# Finding the strain along [010] under uniaxial stress at which SnS (Cmcm) reaches a chosen reflectance at 589 nm

The aim here is to find the strain along [010] under uniaxial stress at which the reflectance at 589 nm of SnS (Cmcm) reaches 49.95 %, within 0.08 %. This is done with calculations using r2SCAN+rVV10 in VASP. Only a fixed set of settings is available for the runs, namely -1.6, -0.8, 0, +0.8 and +1.6 %.

At 0 %, the first calculation gives 49.18 %. This is too low, and one run alone does not show which way to go, so a second run is made at -1.6 %. It gives 49.99 %. This is within the tolerance of the target, so the search ends here. Interpolation between the runs gives about -1.521 % as the setting for exactly 49.95 %.